### Screening crystals that contain magnesium for a target minimum optical phonon frequency

Which of 8 crystals that contain magnesium has a minimum optical phonon frequency of 40 cm⁻¹, to within 1 cm⁻¹? To answer this, candidates are calculated one after another with PET-OMAD-S, using UPET 0.3.1.

Earlier calculations give the following values of the bulk modulus for the candidates.

```
candidate	structure	bulk modulus (GPa)
Mg4SnN4	P-43m	116.35
Mg4TeSe2S	Amm2	43.60
MgSe	wurtzite	48.76
Mg6TeSe2S3	Cm	47.65
MgTe	R3m	37.65
MgAg2SnTe3S	Cc	37.41
MgZn3HgS5	R3m	66.40
Mg2BeCd2Te5	R3m	39.84
```

For crystals that contain magnesium, a higher bulk modulus has mostly been accompanied by a higher minimum optical phonon frequency in earlier results. This relation is used to direct the search.

The first candidate is MgSe, whose minimum optical phonon frequency comes out as 42 cm⁻¹. The result lies above the target. Accordingly, Mg6TeSe2S3 was selected, whose bulk modulus of 47.65 GPa is lower. Its calculation yielded 40 cm⁻¹. This identifies the crystal sought, and no further candidates need to be examined.